The task is to find, among 8 crystals of space group R3c, a crystal whose bulk modulus is 138.4 GPa to within 3.0 GPa. Each candidate is calculated in turn with PET-OMAD-S, using UPET 0.3.1. Before starting, we gather the mean nearest-neighbour distance of each candidate from earlier calculations in the following table.

| candidate | mean nearest-neighbour distance (Å) |
|---|---|
| In3SbS3 | 2.6253 |
| AlGaSe3 | 2.5230 |
| InBiS3 | 2.6022 |
| ScGaO3 | 1.9601 |
| AlGaS3 | 2.3750 |
| LiNbO3 | 1.9162 |
| NiBiO3 | 2.0145 |
| LiTaO3 | 1.9439 |

Among crystals of space group R3c, earlier results show that the bulk modulus is mostly lower when the mean nearest-neighbour distance is larger, which gives us a sensible order in which to test the candidates.

We begin the search with AlGaS3, obtaining a bulk modulus of 95.7 GPa.

Because the value is below the target, we look for a smaller mean nearest-neighbour distance and take NiBiO3 (2.0145 Å). Its result is 140.2 GPa.

The search among the crystals is complete, since this one meets the target of 138.4 GPa.